To find a shear modulus of 103.02 GPa, within 4.00 GPa, among 11 crystals that contain hafnium, I ran PET-OMat-S calculations in UPET for one candidate after another.

From earlier calculations, the formation energy is already available for all candidates:

| candidate | structure | formation energy (eV/atom) |
|---|---|---|
| Hf2NbCN2 | P-3m1 | -1.2949 |
| Hf2NbCN2 | P3m1 | -1.3736 |
| HfTaC2 | P-4m2 | -0.2734 |
| HfNbSiGe | Pmmm | -0.3355 |
| HfNbCrN3 | P3m1 | -1.0736 |
| HfTaVC3 | P3m1 | -0.6884 |
| HfNbMo2C2 | P3m1 | -0.3925 |
| Sc3HfCu8 | R3m | -0.1742 |
| HfMn3Fe3Si5Ge | P1 | -0.4519 |
| ZrHf2Cr3N6 | Amm2 | -1.1163 |
| YHfCo11 | Imm2 | -0.1223 |

The choice of the next candidate is guided by earlier results for crystals that contain hafnium, in which a higher formation energy mostly coincided with a lower shear modulus.

Starting with Hf2NbCN2 (P-3m1), the result is 152.41 GPa. Since the result is above the target, I chose a crystal with a higher formation energy, namely HfTaVC3 (-0.6884 eV/atom), which gave 184.24 GPa. The rule of thumb failed for HfTaVC3, whose result lies further from the target. Clearly the formation energy is not the only influence. Since the result is above the target, I chose a crystal with a higher formation energy, namely YHfCo11 (-0.1223 eV/atom), which gave 63.14 GPa. A linear estimate from the last two points places the target near a formation energy of -0.3087 eV/atom. The closest remaining candidate is HfNbSiGe, at -0.3355 eV/atom, which yielded 48.00 GPa. This result for HfNbSiGe runs against the expected trend, so the formation energy cannot be relied on entirely. Since the result is below the target, I chose a crystal with a lower formation energy, namely HfMn3Fe3Si5Ge (-0.4519 eV/atom), which gave 103.90 GPa. This is the crystal in question, and the search ends after five runs.